## Searching crystals of the Cu3Au type for a wanted minimum optical phonon frequency

Here the candidates are 12 crystals of the Cu3Au type, and the target is a minimum optical phonon frequency of 73.96 cm⁻¹ within 3.00 cm⁻¹. We compute it with PBE in SIESTA 5.4.2 for one crystal at a time.

Before starting, it helps to collect what earlier calculations tell us about the mean nearest-neighbour distance of each candidate:

```json
[
  {"candidate": "Nb3Si", "mean nearest-neighbour distance (Å)": 2.88},
  {"candidate": "YIn3", "mean nearest-neighbour distance (Å)": 3.29},
  {"candidate": "Ni3Pt", "mean nearest-neighbour distance (Å)": 2.58},
  {"candidate": "CrIr3", "mean nearest-neighbour distance (Å)": 2.70},
  {"candidate": "Cu3Pd", "mean nearest-neighbour distance (Å)": 2.62},
  {"candidate": "LaPd3", "mean nearest-neighbour distance (Å)": 2.99},
  {"candidate": "VAg3", "mean nearest-neighbour distance (Å)": 2.93},
  {"candidate": "TiZn3", "mean nearest-neighbour distance (Å)": 2.75},
  {"candidate": "CdPt3", "mean nearest-neighbour distance (Å)": 2.86},
  {"candidate": "TaCo3", "mean nearest-neighbour distance (Å)": 2.57},
  {"candidate": "Ir3W", "mean nearest-neighbour distance (Å)": 2.75},
  {"candidate": "Al3In", "mean nearest-neighbour distance (Å)": 3.00}
]
```

Previous results for crystals of the Cu3Au type indicate that the minimum optical phonon frequency is mostly lower when the mean nearest-neighbour distance is larger. That helps us choose among the candidates. Our first candidate, CdPt3, gives 108.03 cm⁻¹. The value exceeds the target, so Al3In, with a larger mean nearest-neighbour distance of 3.00 Å, comes next and gives 74.04 cm⁻¹. This crystal matches the target of 73.96 cm⁻¹, and the search ends after two runs.